The volume per atom of Ge (P6_3/mmc) as a function of biaxial strain in the (11-20) plane

Using r2SCAN in GPAW, we search for the biaxial strain in the (11-20) plane at which Ge (P6_3/mmc) has a volume per atom of 24.34 Å³, to within 0.10 Å³. Calculations are available only at 0, +1.5, +3 and +4.5 %.

We begin at 0 %, which gives 22.89 Å³. The value so far is too low. Since stretching a crystal usually gives it more volume, the next run used +3 %, which gave 24.04 Å³. The last step moved in the right direction but not far enough, so the next run is at +4.5 %, further on. It gives 24.66 Å³. Although 24.34 Å³ falls between the results for the adjacent settings +3 % and +4.5 %, neither lies within the tolerance. The closest result is 24.04 Å³, from +3 %. A linear estimate between the two places the target at about +3.7 %.